A target electron affinity among films that contain arsenic

Which of 10 films that contain arsenic has an electron affinity of 4.34 eV, within 0.02 eV? We answer this one candidate at a time. Each calculation uses SCAN in GPAW 26.7.0. All structures had been relaxed with PBE before this step. Each candidate's band gap was calculated before. The values are listed here.

```
candidate	crystal structure	film	band gap (eV)
Al3GaAs3P(010)	Cm	10.0 Å	1.1
GaAs(110)	zinc blende	6.1 Å	0.5
AlGa2As3(11-20)	P3m1	6.1 Å	0.5
Ga2AsP(11-20)	R3m	8.0 Å	1.4
Al2Ga3AsP4(100)	Imm2	7.9 Å	1.6
AlAs(110)	zinc blende	18.2 Å	1.3
InAs(110)	–	13 Å, As at the surface	0.7
Al2GaAs2P(010)	Imm2	18.0 Å	1.3
Al3As2P(11-20)	P3m1	8.0 Å	1.5
GaIn2SbAs2(010)	Imm2	6.5 Å	0.4
```

We limit the rule to films that contain arsenic. For these, earlier results show that a larger band gap mostly means a smaller electron affinity. The next candidate is chosen accordingly.

We start with Al3As2P(11-20). The result is 4.24 eV.

The value falls short of the target. We pick a smaller band gap. AlAs(110) has 1.3 eV and yields 4.34 eV.

That is the crystal we wanted. The search took two runs.